Our goal is a crystal with an effective hole mass of 0.55 mₑ, allowing 0.08 mₑ either way. There are 14 crystals that contain cadmium to choose from, and each calculation, done with PBE in SIESTA, covers one of them.

For each candidate, the minimum direct gap is known from earlier calculations and is shown in the table.

| candidate | minimum direct gap (eV) |
|---|---|
| MgCd2HgTe4 (Cm) | 0.775 |
| Al2CdGeO6 (R3) | 2.517 |
| CdBi2S4 (I-42d) | 1.365 |
| K2CdHgCl6 (P4/mmm) | 1.642 |
| MgCd4S5 (R3m) | 1.454 |
| ZrCdB2O6 (R-3) | 4.248 |
| ZnCdTe2 (P-4m2) | 0.912 |
| Y4CdAs4S (R3m) | 1.480 |
| Zn3CdO4 (Pm) | 0.433 |
| Zn3CdSe2S2 (P3m1) | 1.408 |
| Mg2ZnCdO4 (Amm2) | 1.533 |
| Mg5Cd3S8 (P3m1) | 1.895 |
| Zn5CdO6 (P3m1) | 0.302 |
| Sc4CdAs4S (R3m) | 1.410 |

For crystals that contain cadmium, earlier results show the minimum direct gap and the effective hole mass mostly rising together, so a larger minimum direct gap suggests a larger effective hole mass. That guides our choice.

First up is ZrCdB2O6, with a result of 1.25 mₑ.

Too high a result points to a smaller minimum direct gap, and Al2CdGeO6, at 2.517 eV, is calculated next, yielding 2.01 mₑ.

The value for Al2CdGeO6 went the wrong way. This shows that the minimum direct gap is only a rough guide. Since the result exceeds the target, the next candidate has a smaller minimum direct gap. This is MgCd2HgTe4 (0.775 eV), which gives 0.18 mₑ.

The last two results define a straight line that meets the target at a minimum direct gap of around 1.127 eV. The nearest remaining crystal is ZnCdTe2 (0.912 eV), which gives 0.17 mₑ.

The result for ZnCdTe2 moved away from the target, against the rule of thumb. So the minimum direct gap is not all that counts here. Since the result is too low, Zn3CdSe2S2 comes next. Its minimum direct gap of 1.408 eV is larger. The calculation gives 0.32 mₑ.

A straight line through the last two results puts the target at a minimum direct gap of about 2.169 eV. Of the remaining candidates, Mg5Cd3S8 comes nearest (1.895 eV), and it gives 0.61 mₑ.

This crystal fits the target, and the search is done.